The aim is to find the pressure that gives Na2NbCuO4 (P-6m2) a mean nearest-neighbour distance of 2.0394 Å, to within 0.0010 Å. Runs with MACE-MPA-0 in MACE settle the question. Runs are available only at the following settings: 0, 1.5, 3 and 6 GPa.

Starting at 6 GPa, the calculation gives 2.0217 Å. The value so far is too low. Since pressure usually brings the atoms closer together, the next setting to try is 3 GPa, and it gives 2.0331 Å. A linear estimate from the last two runs points to about 1.3 GPa. The run is made at 1.5 GPa, the nearest available setting, and yields 2.0392 Å. This result is close enough to the target of 2.0394 Å, and the search stops after three runs.

The following table gathers every run described so far, listed in the order they were done.

| pressure (GPa) | mean nearest-neighbour distance (Å) |
|---|---|
| 6 | 2.0217 |
| 3 | 2.0331 |
| 1.5 | 2.0392 |